# Setting the isotropic strain to obtain a given shortest interatomic distance for ZnO (wurtzite)

Calculations with PBE in the unnamed code locate the isotropic strain at which the shortest interatomic distance of ZnO (wurtzite) comes to 1.937 Å, accepting a deviation of 0.003 Å. We compute this quantity only at -3, -2.4, -1.8, -1.2, -0.6 and 0 %.

The search begins at -1.8 %, which yields 1.963 Å. With the current value too high, we turn to -3 %, because stretching the lattice lengthens the bonds. This run yields 1.939 Å. This run satisfies the tolerance and completes the search.